Aim: among 11 films with (11-20) faces that contain oxygen, find one with an ionisation energy of 4.717 eV, within 0.050 eV. Candidates are calculated one by one with r2SCAN in the unnamed code. Candidates and their band gap from prior calculations:

```
candidate         crystal structure    film  band gap (eV)
ScZnGaO4(11-20)                 R3m   4.9 Å            3.0
KCaCO3F(11-20)                P-6m2  12.9 Å            4.7
NaNbO3(11-20)                   R3c   8.2 Å            3.3
GaCuO2(11-20)                  R-3m   8.9 Å            1.0
Mg2ZnCdO4(11-20)               P3m1   6.6 Å            2.2
NaAlO2(11-20)                  R-3m   5.7 Å            4.5
Ga2CO(11-20)                    R3m   6.6 Å            0.3
ScAlMgO4(11-20)                 R3m   4.9 Å            4.0
La2MgHfO6(11-20)                R-3   8.6 Å            4.1
AlBiO3(11-20)                   R3c   8.1 Å            3.3
SrZrO2(11-20)                   R3m   5.4 Å            0.2
```

The choice of candidate relies on earlier results for films with (11-20) faces that contain oxygen, in which a larger band gap mostly came with a higher ionisation energy.

First run on KCaCO3F(11-20): 6.017 eV. Since the value is above the target, ScZnGaO4(11-20) follows, with its smaller band gap of 3.0 eV. It gives 5.975 eV. The result is too high. The next candidate is GaCuO2(11-20), with a smaller band gap of 1.0 eV. It gives 4.730 eV. This crystal is the one sought. Search complete.